This search goes through 8 films with (110) faces that contain nitrogen for a surface energy of 3.587 J/m², within 0.090 J/m². PBE calculations in SIESTA 5.4.2 treat one candidate at a time. Below is the mean nearest-neighbour distance for each candidate, as found in earlier calculations.

\begin{tabular}{lrrr}
\hline
candidate & crystal structure & film & mean nearest-neighbour distance (Å) \\
\hline
TiN(110) & rock salt & 7.5 Å & 2.0332 \\
BN(110) & zinc blende & 6.4 Å & 1.5206 \\
YInN2(110) & P4/mmm & 4.8 Å & 2.3087 \\
ScInN2(110) & P4/mmm & 9.2 Å & 2.2392 \\
ZrHfN2(110) & P4/mmm & 6.9 Å & 2.2254 \\
AlN(110) & rock salt & 4.3 Å & 2.0042 \\
InN(110) & zinc blende & 3.5 Å & 2.0988 \\
WMoN(110) & I4\_1md & 6.0 Å & 2.0155 \\
\hline
\end{tabular}

Earlier results for films with (110) faces that contain nitrogen show that those with a larger mean nearest-neighbour distance mostly have a lower surface energy. This guides the choice of candidate.

First: WMoN(110). Result: 2.821 J/m².

Too low. Next comes AlN(110), with a smaller mean nearest-neighbour distance of 2.0042 Å. Result: 3.589 J/m².

This is the crystal that was looked for, so the search ends.